Runs with LDA in Elk are used to find the share of Nb replaced by V at which the density of states near the Fermi level of YNb6Sn6 (P6/mmm) equals 0.63 states/eV per atom within 0.01 states/eV per atom. A relaxation with r2SCAN preceded these calculations and fixed the structures. Calculations are available only at the following settings: 0, 16.7, 66.7, 83.3 and 100 %.

At 0 %, the result is 0.43 states/eV per atom.

Starting at an extreme setting gave a value below the target. The remaining candidates therefore all lie on one side, and 66.7 % is tried next. The result is 0.63 states/eV per atom. The result is close enough to the target of 0.63 states/eV per atom, and the search stops here.